**What pressure brings the mean nearest-neighbour distance of Hf (hcp) to a target value**

To find the pressure at which the mean nearest-neighbour distance of Hf (hcp) comes to 3.070 Å (within 0.003 Å), I ran PBEsol calculations in the unnamed plane-wave code. Settings other than 0, 1, 2 and 4 GPa could not be run, so only those values are covered.

A first run at 1 GPa yields 3.087 Å. Here the physics helps: pressure usually brings the atoms closer together. With the current value too high, the search moves to 4 GPa, giving 3.063 Å. The runs at 1 GPa and 4 GPa fall on either side of the target. Going to 2 GPa, between the two, gives 3.079 Å. The search ends without a match. Results for 2 GPa and 4 GPa bracket 3.070 Å, yet both miss the tolerance. Of the two, 4 GPa is closer (3.063 Å). A linear estimate puts the target at about 3.1 GPa.